Search over share of Ga replaced by In for a target lattice parameter b in GaS (single layer)

The search described below seeks the share of Ga replaced by In at which GaS (single layer) has a lattice parameter b of 6.21 Å, within 0.02 Å, with every run done with PET-MAD-S 1.6 in UPET 0.3.1. Runs are available at 0, 25, 50, 75 and 100 % and at no other settings, which means the setting in question can only be one of these.

The initial run is made at 75 % and gives 6.60 Å. As the result is too high and the direction of change is not yet known, the next run is placed at 25 %, which yields 6.35 Å.

Continuing in the same direction, the next run at 0 % gives 6.22 Å. That is close enough to 6.21 Å to fall within the tolerance, and no further runs were needed.